Which of 10 crystals that contain strontium has a maximum zone-centre phonon frequency without LO shift of 821.4 cm⁻¹, within 20.0 cm⁻¹? To find out, we run PBEsol calculations in the unnamed plane-wave code, one candidate per run.

Each candidate comes with a known mean atomic mass:

| candidate | structure | mean atomic mass (u) |
|---|---|---|
| Sr2SiGeN4 | I-4 | 41.5 |
| Sr3TaIn3Si2O14 | P321 | 46.5 |
| SrHfTiPbO6 | Pmm2 | 61.7 |
| SrZn3Ga | I4mm | 70.7 |
| SrLi2CdSb2 | Pmc2_1 | 76.2 |
| SrAgAs | P4_2/mmc | 90.1 |
| SrZnTeO | Cmcm | 74.1 |
| Sr2Zn3As2O2 | I4/mmm | 61.5 |
| Sr2ScTaO6 | C2/c | 49.7 |
| Sr2Nb2O7 | C2/m | 43.0 |

We can lean on earlier results here. For crystals that contain strontium, a higher mean atomic mass mostly comes with a lower maximum zone-centre phonon frequency without LO shift.

Starting with SrZn3Ga, we get a maximum zone-centre phonon frequency without LO shift of 183.5 cm⁻¹. The result lies below the target. The next candidate therefore has a lower mean atomic mass, namely Sr2SiGeN4 at 41.5 u, and gives 833.3 cm⁻¹. Finally, Sr2SiGeN4 comes out at 833.3 cm⁻¹, close enough to 821.4 cm⁻¹, and we stop after two runs.